Finding a wanted work function within films with (100) faces

The aim was to find which of 11 films with (100) faces had a work function of 5.2 eV, within 0.1 eV. The work function was calculated for one candidate at a time with PBE in GPAW 26.7.0. For reference, the candidates' mean nearest-neighbour distances from earlier calculations were as follows.

| candidate | crystal structure | film | mean nearest-neighbour distance (Å) |
|---|---|---|---|
| TiPtSi2(100) | Pmn2_1 | 4.0 Å | 2.47 |
| WGe2(100) | I4/mmm | 8.4 Å | 2.65 |
| Nb2AsP(100) | Imm2 | 10.2 Å | 2.51 |
| MnCrB8(100) | C2/m | 8.1 Å | 1.78 |
| CaTiBePb2(100) | P4/nmm | 6.7 Å | 2.73 |
| LiCoAs(100) | P4/nmm | 5.6 Å | 2.42 |
| Re2SiGe(100) | P2_1 | 9.7 Å | 2.48 |
| NiGe(100) | Pnma | 8.1 Å | 2.38 |
| RuTeSe(100) | Pmn2_1 | 3.9 Å | 2.40 |
| Sn(100) | I4_1/amd | 11.9 Å | 3.01 |
| Mn3BP2(100) | – | 8 Å, B at the surface | 2.17 |

Among films with (100) faces, a larger mean nearest-neighbour distance had mostly gone with a smaller work function in earlier results. The search used this as a guide, within films with (100) faces only.

First, LiCoAs(100) was calculated. Its work function came out as 4.1 eV.

The result lay below the target. The next candidate, MnCrB8(100), had a smaller mean nearest-neighbour distance (1.78 Å) and gave 5.4 eV.

Too high. A larger mean nearest-neighbour distance was sought, and Mn3BP2(100), at 2.17 Å, gave 4.8 eV.

The search ended without a match. Based on the results so far and the rule that guided the search, the wanted crystal was expected to have a mean nearest-neighbour distance between 1.78 Å and 2.17 Å, but no untried candidate fell in that range. The closest result was that of MnCrB8(100), at 5.4 eV.